Finding the strain along [010] under uniaxial stress that gives Si7Ge3 (Cm) the band gap I want

To find the strain along [010] under uniaxial stress at which Si7Ge3 (Cm) has a band gap of 0.27 eV (within 0.01 eV), I ran a series of PBE calculations with GPAW 26.7.0. Keep in mind that the available settings are limited to -2.4, -1.6, -0.8 and 0 %.

At 0 %, the first result is 0.43 eV. The first run used the setting at the very end of the range, and its result was too high, so the search continued with the settings on the only side left, beginning with -0.8 %. It gave 0.35 eV. Following a linear estimate based on the last two runs, the target lies near -1.60 %. The nearest available choice, -1.6 %, gives 0.27 eV. That is within the tolerance of the target, so the search stops here.

Putting the runs together in the order they were made gives the following table.

```
strain (%)  band gap (eV)
0                    0.43
-0.8                 0.35
-1.6                 0.27
```